## Which of the crystals of space group P-3m1 has the wanted minimum direct gap?

We looked for a crystal among 11 crystals of space group P-3m1 whose minimum direct gap is 0.40 eV, with a tolerance of 0.07 eV. Each candidate was calculated in turn with vdW-DF-cx in SIESTA.

Here are the volumes per atom of all the candidates, as found in earlier calculations.

| candidate | volume per atom (Å³) |
|---|---|
| K2PtF6 | 14.99 |
| Ti2SnPb3O9 | 12.79 |
| SnSeS | 24.75 |
| Ga2TeSe | 27.61 |
| WMoSe4 | 20.53 |
| Y2O3 | 13.40 |
| WMoTe4 | 25.40 |
| HfTi2Pb3O9 | 12.82 |
| WMoS4 | 17.71 |
| MgBe2As2 | 16.11 |
| Sc4GeTe7 | 28.71 |

To pick candidates, we used a trend from earlier results for crystals of space group P-3m1. There, a larger volume per atom mostly comes with a smaller minimum direct gap. For WMoS4, our first candidate, we get a minimum direct gap of 1.54 eV. Since this is too high, the next candidate should have a larger volume per atom. We chose WMoTe4 (25.40 Å³) and got 0.92 eV. This is too high, so next we tried a crystal with a larger volume per atom: Ga2TeSe, whose volume per atom is 27.61 Å³. It gives 0.39 eV. This matches 0.40 eV within the tolerance, so the search is over.